Adjustment of biaxial strain in the (0001) plane to a target density in ZrCo6Si2Ge4 (P-6m2)

We determine the biaxial strain in the (0001) plane for which the density of ZrCo6Si2Ge4 (P-6m2) comes to 7.513 g/cm³, within 0.020 g/cm³, by a sequence of calculations with PET-OMat-S in UPET. At settings other than 0, +1, +2 and +3 %, no runs could be done.

The first run, at 0 %, gives 7.868 g/cm³. The current result is too high, and stretching a crystal usually lowers its density. This fixes the side on which the next setting is chosen. At +1 % the calculation gives 7.746 g/cm³.

A straight line through the last two runs reaches the target at about +2.9 %. The nearest available setting is +3 %, which gives 7.516 g/cm³. At +3 % the value is 7.516 g/cm³, which satisfies the target. In all, three runs were required.